# Search among crystals of space group Pm for a given formation energy

Which of 12 crystals of space group Pm has a formation energy of -0.34 eV/atom, within 0.07 eV/atom? Candidates are calculated one after another with PBE, run in VASP 6.6.1.

Known in advance for all candidates is the mean atomic mass, given in the following table.

```
candidate    mean atomic mass (u)
Ti3MoSi4                       44
ZrHfTi2N2                      66
MgZn3O4                        36
GaIn3Sb4                      113
WSnO5                          55
NiPdRu6Si4                     74
Fe2CoAs3                       66
Mg4Zn4TeSe7                    65
Nd2Mn3Cu9P7                    59
HfTiNi2Si4                     57
CuAg11Sn4                     108
Co3PtSiGe                      79
```

Earlier results for crystals of space group Pm show that those with a higher mean atomic mass mostly have a higher formation energy. This was used to guide the choice.

A first calculation, for Mg4Zn4TeSe7, gives -0.91 eV/atom.

The value lies below the target. A higher mean atomic mass is therefore sought, and NiPdRu6Si4, at 74 u, gives -0.40 eV/atom.

With this, a crystal matching the target of -0.34 eV/atom is identified. The search ends here.